# Tuning the density of Mg3CdF8 (Cmmm) by biaxial strain in the (100) plane

At which biaxial strain in the (100) plane does Mg3CdF8 (Cmmm) have a density of 3.795 g/cm³, to within 0.010 g/cm³? We address this with LDA calculations in CP2K. Calculations could be carried out at -1.5, 0, +1.5 and +3 % and at no other settings.

A first calculation at 0 % returns 3.974 g/cm³.

The value obtained so far is too high. Since stretching a crystal usually lowers its density, the search moves to +3 %. This run gives 3.801 g/cm³.

The result is within the tolerance. No further runs are needed.